The task: find the share of Cd replaced by Mg that gives CdPbO2 (P4mm) a mean nearest-neighbour distance of 2.217 Å, within 0.002 Å. We use rVV10 in the unnamed code. The available runs use 0, 33.3, 50, 83.3 and 100 %, and nothing lies in between.

We start at 50 % and obtain 2.213 Å.

The result lies below the target, and one run leaves the direction open. We therefore calculate at 0 % and find 2.311 Å.

Since the results at 0 % and 50 % bracket the target, we try 33.3 %, which lies between them, and obtain 2.218 Å.

This meets the target of 2.217 Å within the tolerance, after three runs in total.

If we interpolate between the runs, we expect exactly 2.217 Å at about 36.6 %.